Effective electron mass across crystals that contain vanadium: looking for a match

Question for this entry: which of the 12 crystals that contain vanadium reaches an effective electron mass of 1.52 mₑ (within 0.09 mₑ)? Each candidate gets its own PBE calculation in GPAW. From earlier calculations I already have the band gap of each candidate:

```
candidate             band gap (eV)
VGaC2 (P6_3mc)                0.459
V2Cd2O7 (C2/m)                2.382
KV2SbO8 (R-3)                 2.715
LuYV2O8 (I-4)                 2.564
RbVF3 (P6_3/mmc)              0.320
V3In3N8 (Pm)                  1.310
TaVO5 (Cm)                    1.635
Ta3VO10 (Pmm2)                1.041
VAlCd4O8 (P2/m)               0.429
VCoSi (half-Heusler)          0.577
Ba3V2CdO9 (P-3m1)             1.363
RbVCl3 (P6_3/mmc)             0.450
```

Among crystals that contain vanadium, a larger band gap has mostly gone with a larger effective electron mass in earlier results, so I let that guide the choice.

Starting with KV2SbO8, I get an effective electron mass of 2.86 mₑ.

Above target. Next candidate: TaVO5, band gap 1.635 eV, which is smaller. It gives 3.49 mₑ.

With TaVO5 the result got further from the target, so the band gap alone does not decide it. To bring the value down I chose VAlCd4O8, whose band gap of 0.429 eV is smaller. Its result is 0.56 mₑ.

Linear estimate: band gap about 0.824 eV. Nearest remaining: Ta3VO10, 1.041 eV. Result: 1.05 mₑ.

The last two results point, along a straight line, to a band gap near 1.628 eV. I ran Ba3V2CdO9, whose band gap is 1.363 eV, and got 1.61 mₑ.

Good enough: this crystal meets the target, and it took five runs.